Calculations with r2SCAN in VASP are used to find the share of In replaced by V at which the net spin moment per atom of In2O3 (R-3c) equals 0.611 μB to within 0.030 μB. Calculations are restricted to the settings 25, 50, 75 and 100 %.

Run 1 at 25 %: 0.200 μB. Setting 75 % was chosen next. The first run, at the end of the available range, had given a value below the target, which leaves only settings on one side. The run with 75 % gives 0.600 μB. This agrees with the target within tolerance, which ends the search.